Searching germanium vacancies for a chosen defect formation energy

The task is to find a crystal with a defect formation energy of 10.9 eV, within 0.3 eV. There are 11 germanium vacancies to choose from. We calculate them one by one with SevenNet-l3i5 in SevenNet 0.13.0.

For each candidate, earlier calculations provide the outward shift of the neighbours. The following table collects them.

```
candidate  crystal structure                                                                               defect  mean outward shift of neighbours (Å)
SiGe3                  P-6m2                                           Ge vacancy (site 2 of 3), cell of 31 atoms                                  -0.6
SiGeO4                  Cmmm                                                         Ge vacancy, cell of 23 atoms                                   0.1
SiGeSn2                  R3m                                                         Ge vacancy, cell of 27 atoms                                  -0.4
Si4Ge7Sn3              I-4m2                                           Ge vacancy (site 1 of 4), cell of 27 atoms                                  -0.1
Si3Ge2Sn                Imm2                                 Ge vacancy (next to 2 Ge and 2 Sn), cell of 29 atoms                                  -0.4
Si2GeN4                   Pm                                           Ge vacancy (site 2 of 2), cell of 27 atoms                                   0.1
Si2GeSnC2               P3m1                                                         Ge vacancy, cell of 23 atoms                                  -0.4
Si3Ge                   P3m1                                           Ge vacancy (site 1 of 3), cell of 47 atoms                                  -0.3
Si5Ge6Sn                  Pm                                           Ge vacancy (site 1 of 6), cell of 23 atoms                                  -0.3
Si7Ge8Sn                  Pm                                           Ge vacancy (site 5 of 8), cell of 31 atoms                                  -0.6
SiGe7                    R3m  Ge vacancy (site 3 of 3), +1.6% biaxial strain in the (111) plane, cell of 31 atoms                                  -0.4
```

We choose the next candidate with a rule from earlier results. For germanium vacancies, the defect formation energy is mostly higher when the outward shift of the neighbours is larger.

The search begins with the Ge vacancy in SiGe3, which gives 1.5 eV. This is too low. So we pick a crystal with a larger outward shift of the neighbours: the Ge vacancy in SiGeO4, with 0.1 Å. It gives 10.9 eV. So this is the crystal we were looking for.